## Search over biaxial strain in the (001) plane for a set volume per atom in AlAgSiS4 (I-4)

PBEsol calculations in the unnamed code are used to find the biaxial strain in the (001) plane that gives AlAgSiS4 (I-4) a volume per atom of 21.41 Å³. A result within 0.02 Å³ counts as a match. The choice of setting is limited to -0.5, 0, +0.5 and +1 %.

First run: 21.28 Å³ at -0.5 %.

A value that is too low calls for a change of setting. It is known that stretching a crystal usually gives it more volume. This points to +0.5 %. With +0.5 %, the value is 21.44 Å³.

Between -0.5 % and +0.5 % the value crosses the target. 0 % is chosen from that interval. The result there is 21.36 Å³.

Between 0 % and +0.5 % there is no further setting. The target of 21.41 Å³ lies between their two results. Each misses it by more than the tolerance. The closer is +0.5 %, giving 21.44 Å³. A linear estimate places the target near +0.31 %.

The following table collects the runs discussed above, from first to last.

```
strain (%)  volume per atom (Å³)
-0.5                       21.28
0.5                        21.44
0                          21.36
```